**Control of the minimum direct gap of SiGeSn2O8 (Cmm2) through the biaxial strain in the (010) plane**

The question here is at which biaxial strain in the (010) plane the minimum direct gap of SiGeSn2O8 (Cmm2) reaches 0.96 eV, within 0.05 eV. I answered it with revPBE calculations in GPAW 26.7.0. All structures had first been relaxed using PBE. I could run the calculations only at the following settings: -1.5, 0, +1.5 and +3 %.

At +1.5 %, the first calculation yielded 0.68 eV. As the result was below the target and its direction of change was not yet known, I tried -1.5 % next and obtained 1.28 eV. The last two runs, joined by a straight line, point to about +0.1 %. I therefore calculated at 0 % and obtained 0.98 eV. With this value inside the tolerance, I ended the search, having made three runs.